Which strain along [100] under uniaxial stress brings CuAgAu2Sn2 (Immm) to the desired volume per atom

Using r2SCAN in VASP 6.6.1, I searched for the strain along [100] under uniaxial stress at which the volume per atom of CuAgAu2Sn2 (Immm) equals 19.161 Å³, within a tolerance of 0.008 Å³. The calculations can only be carried out at -2, -1, 0, +1 and +2 %, so the answer is limited to these settings.

At 0 %, the first calculation gave 19.224 Å³. With the result too high, I relied on the fact that stretching a crystal usually gives it more volume. That points towards −1 %, which gave 19.179 Å³. The direction was right, though the step was too small. A run further on, at −2 %, gave 19.157 Å³. With this result the target is met within the tolerance, after three runs. Interpolating between the runs, exactly 19.161 Å³ would be reached at about −1.82 %.